For TaO2F (P4_2/mmc), the biaxial strain in the (001) plane is sought at which the mean nearest-neighbour distance equals 1.9332 Å to within 0.0030 Å. The runs are done with PET-OMat-S in UPET 0.3.1. The available settings are limited to -3, -1.5, 0, +1.5 and +3 %.

The search starts at 0 %, which gives 1.9661 Å. It is known that stretching a crystal usually moves its atoms apart. The value so far being too high, -1.5 % was chosen next and gave 1.9529 Å. A linear estimate from the last two results puts the target near -3.7 %. The closest setting is -3 %, which gives 1.9351 Å. The target of 1.9332 Å is met within the tolerance, and the search is complete.